This search varies the biaxial strain in the (110) plane for InP (zinc blende). The target is a density of 4.89 g/cm³, give or take 0.01 g/cm³. The calculations use TM in VASP. We can run at -2.25, -1.5, -0.75 and 0 %. No other settings are possible.

A run at 0 % comes first. It gives 4.77 g/cm³. So far the result is too low. Since stretching a crystal usually lowers its density, the next run uses -0.75 %. The result is 4.81 g/cm³. Drawing a straight line through the last two results gives about -2.25 %. The nearest setting we can use is -2.25 %. There the value is 4.89 g/cm³. This is within the tolerance of the target, 4.89 g/cm³. The search ends here, after three runs.